### Screening crystals that contain tellurium for elastic constant C11

The aim is a crystal among 10 crystals that contain tellurium whose elastic constant C11 is 111.74 GPa, within 5.00 GPa. The elastic constant C11 is obtained with MACE-MPA-0 in MACE for one candidate after another.

Below is the volume per atom of each candidate, taken from earlier calculations.

| candidate | volume per atom (Å³) |
|---|---|
| Al2TeO6 (P4_2/mnm) | 9.943 |
| Zn2TeS (R3m) | 24.699 |
| Pb4Te2SeS (P4/mmm) | 32.401 |
| YCuTeO (P3m1) | 21.432 |
| Ba6SiTeN2 (P-6m2) | 32.049 |
| Eu2TeO (R-3m) | 23.997 |
| YAuTeO (P3m1) | 23.511 |
| CdTe (wurtzite) | 36.856 |
| Mg2Cd2TeS3 (P3m1) | 27.025 |
| LaTiTeO2 (P4/mmm) | 18.977 |

Earlier data on crystals that contain tellurium show that the elastic constant C11 is mostly lower where the volume per atom is larger. This holds for crystals that contain tellurium and directs the search.

1. For Eu2TeO, the first candidate, the elastic constant C11 comes out as 75.41 GPa.
2. This is too low, so a crystal with a smaller volume per atom is next: LaTiTeO2, at 18.977 Å³. It gives 177.59 GPa.
3. Linear estimation places the target at a volume per atom near 22.212 Å³. Among the candidates left, YCuTeO lies nearest, at 21.432 Å³, and its result is 112.66 GPa.

This is the crystal sought. The search took three runs.